**Tuning the density of states near the Fermi level of NaLiMn2S4 (Pm) by biaxial strain in the (001) plane**

We look for the biaxial strain in the (001) plane that brings the density of states near the Fermi level of NaLiMn2S4 (Pm) to 0.55 states/eV per atom, to within 0.01 states/eV per atom, calculating with PBE in Quantum ESPRESSO 7.5. Calculations were possible only at -4.5, -3, -1.5 and 0 %.

The first run, at -4.5 %, gives 0.41 states/eV per atom. With the first run at an extreme setting and its value too low, every remaining setting lies on one side of it. Of these, we take -3 % next, and it gives 0.45 states/eV per atom. From the last two runs, a linear estimate gives about +0.7 %. We take the nearest available setting, 0 %, and obtain 0.55 states/eV per atom. With this result inside the tolerance, we can stop the search.